## How the biaxial strain in the (0001) plane sets the minimum direct gap of ZnSnO3 (R-3)

To find the biaxial strain in the (0001) plane for which the minimum direct gap of ZnSnO3 (R-3) equals 1.36 eV within 0.01 eV, we run a series of WC calculations in FLEUR MaX-R8.1. All calculations start from structures that had already been relaxed with PBEsol. The calculations are limited to a fixed set of settings, namely 0, +0.5, +1 and +1.5 %.

We start at 0 %, which gives 1.48 eV. With the first run already at an end of the range and its value too high, there was just one direction left to go. Moving that way to +0.5 % gave 1.45 eV.

The last step went the right way but not far enough, so we continue to +1.5 %. It gives 1.36 eV. With the result inside the tolerance around the target of 1.36 eV, the search is complete.

For reference, every run described above is collected in the following table, in the order it was carried out.

| strain (%) | minimum direct gap (eV) |
|---|---|
| 0 | 1.48 |
| 0.5 | 1.45 |
| 1.5 | 1.36 |